# Target ionisation energy for In2SeS (single layer) and the strain along the line at right angles to a shortest lattice vector under uniaxial stress that gets there

This search looks for the strain along the line at right angles to a shortest lattice vector under uniaxial stress giving In2SeS (single layer) an ionisation energy of 6.946 eV, with a tolerance of 0.006 eV. Each run is a PBE0@PBE calculation in GPAW 26.7.0. These runs used structures relaxed previously with PBEsol. Runs can only be done at 0, +1, +2 and +4 %. Nothing in between is available.

A first calculation at +4 % comes out at 6.888 eV.

As the opening run used the end-most setting and the result was too low, the search can only go one way from here. +2 % gave 6.946 eV. This meets the target of 6.946 eV to within the tolerance, and the search ends.